**Finding the biaxial strain in the (0001) plane that gives SiSn3O8 (R-3) a chosen mean nearest-neighbour distance**

The aim is to find the biaxial strain in the (0001) plane at which SiSn3O8 (R-3) has a mean nearest-neighbour distance of 1.9300 Å, within 0.0020 Å. The runs were made with PBEsol in GPAW. The choice is limited to 0, +0.8, +1.6 and +2.4 %, since these are the only settings at which runs can be made.

The search starts at 0 %, with a result of 1.9069 Å. It is known that stretching a crystal usually moves its atoms apart. As the value obtained so far is too low, the search moves to +0.8 %, and the result there is 1.9180 Å. The last two results, joined by a straight line, reach the target at about +1.66 %. A run at +1.6 %, the nearest setting, gives 1.9291 Å. This meets the target of 1.9300 Å within the tolerance, and no further runs are needed.